To find which of 11 crystals of space group F-43m that contain platinum reaches a density of states near the Fermi level of 0.332 states/eV per atom within 0.020 states/eV per atom, the candidates are calculated one after another with the unnamed code at the r2SCAN level. For all candidates the mean atomic mass is available in advance, as the following table shows.

| candidate | mean atomic mass (u) |
|---|---|
| Li2PtSb | 82.7 |
| GaFe2Pt | 94.1 |
| Li2GaPt | 69.7 |
| TiCu4Pt | 82.9 |
| TiAlCuPt | 83.4 |
| Li2InPt | 80.9 |
| GaAgPtRu | 118.4 |
| MnCoPtGe | 95.4 |
| Fe2PtPb | 128.5 |
| AlAgPtRu | 107.8 |
| Li2CdPt | 80.3 |

The choice of candidates was guided by earlier results for crystals of space group F-43m that contain platinum, in which a higher mean atomic mass is mostly accompanied by a higher density of states near the Fermi level.

Calculated first, TiAlCuPt has a density of states near the Fermi level of 0.365 states/eV per atom.

Because the last value is too high, Li2InPt is chosen next for its lower mean atomic mass of 80.9 u, yielding 0.338 states/eV per atom.

As this result meets the target within the tolerance, this crystal is the one being looked for, and the search was complete after two runs.